For NiPtSi (half-Heusler), the pressure that gives a minimum optical phonon frequency of 154.34 cm⁻¹, within 2.00 cm⁻¹, is sought with MACE-MPA-0 calculations in MACE. Runs can be made at 0, 2.5, 5 and 10 GPa and at no other settings.

Run one: 0 GPa, with 134.30 cm⁻¹. The first run used the extreme setting and gave a value that is too low, so only settings on one side remain. The next is 2.5 GPa, which gives 145.16 cm⁻¹. The last two runs, joined by a straight line, point to about 4.6 GPa. 5 GPa is the closest available and gives 155.12 cm⁻¹. This is within tolerance of the target, 154.34 cm⁻¹, and the search ends after three runs.